**Which of the crystals that contain gallium has the wanted minimum direct gap**

This entry searches 15 crystals that contain gallium for one with a minimum direct gap of 2.28 eV, within 0.10 eV. Candidates are calculated one by one with TPSS in VASP. The crystal structures come from an earlier relaxation with PBEsol.

Candidates and their known mean atomic mass:

| candidate | mean atomic mass (u) |
|---|---|
| ScGaN2 (P3m1) | 35.7 |
| Al5GaAs6 (P3m1) | 54.5 |
| GaAlN2 (P3m1) | 31.2 |
| Ga5As3P2 (R3m) | 63.5 |
| ScAl2GaN4 (R3m) | 28.1 |
| Al5GaP6 (P3m1) | 32.5 |
| AlGa3O6 (Cm) | 33.2 |
| GaAlN2 (P-4m2) | 31.2 |
| Sc4GaInN6 (Cm) | 37.4 |
| GaAlAs2 (Cm) | 61.6 |
| GaB3P2N2 (P3m1) | 24.0 |
| GaInN2 (P3m1) | 53.1 |
| YAl2GaN4 (P-42m) | 33.6 |
| Al5GaN6 (P3m1) | 24.1 |
| Sc2AlGaO6 (P-6m2) | 28.3 |

For crystals that contain gallium, earlier results indicate that the minimum direct gap is mostly smaller where the mean atomic mass is higher. The search uses this to decide which candidate to try.

Run 1 is GaInN2. Its minimum direct gap comes out as 0.28 eV. Below the target. A lower mean atomic mass is needed, so ScAl2GaN4 comes next, with 28.1 u. Its result is 2.34 eV. ScAl2GaN4 meets the target with 2.34 eV. The search took two runs.